**Lattice parameter c of Zn6TeSe3S2 (Pm) as a function of share of Zn replaced by Mg**

Which share of Zn replaced by Mg gives Zn6TeSe3S2 (Pm) a lattice parameter c of 10.1548 Å within 0.0300 Å? Calculations with PBEsol in VASP answer this. The accessible settings are limited to 0, 16.7, 50, 83.3 and 100 %.

Starting from 16.7 % gives 9.8626 Å. This is too low, and one run does not show which way to go. A second run at 50 % gives 9.9884 Å. By a linear estimate, the target lies at about 94 %. The next run uses 100 %, the nearest available, and gives 10.2548 Å. A straight line through the last two results puts the target near 81 %. We run the nearest available setting, 83.3 %, and get 10.1611 Å. With the result this close to 10.1548 Å, within the tolerance, no further runs are needed. The search took four runs.